**Solution: choosing among crystals that contain tantalum by density**

The task is to find, among 9 crystals that contain tantalum, a crystal whose density is 5.089 g/cm³ to within 0.300 g/cm³. The density is computed with r2SCAN in the unnamed code, one crystal after another.

Below is the mean atomic mass of each candidate, known before the search starts.

```
candidate,structure,mean atomic mass (u)
Ta2CuRu,P4mm,131.6
YTiTa2O8,C2,52.2
TaWN2,P-6m2,98.2
Ba2TaBiO6,Fm-3m,76.1
HfTa2NbN4,Pmm2,86.2
Ti3Ta3Si4,Amm2,79.9
TaPd3,I4/mmm,125.1
Sr3TaGa3Si2O14,P321,40.6
TaVSi4,C222,57.4
```

Previous results for crystals that contain tantalum indicate that the density is mostly higher when the mean atomic mass is higher. That helps us choose among the candidates. We start with HfTa2NbN4 and obtain 12.946 g/cm³. The value exceeds the target. Next is YTiTa2O8, with a lower mean atomic mass, namely 52.2 u. The calculation gives 7.613 g/cm³. That is too high, so the next candidate has a lower mean atomic mass: Sr3TaGa3Si2O14, with 40.6 u. It gives 5.107 g/cm³. So this is the crystal we were looking for.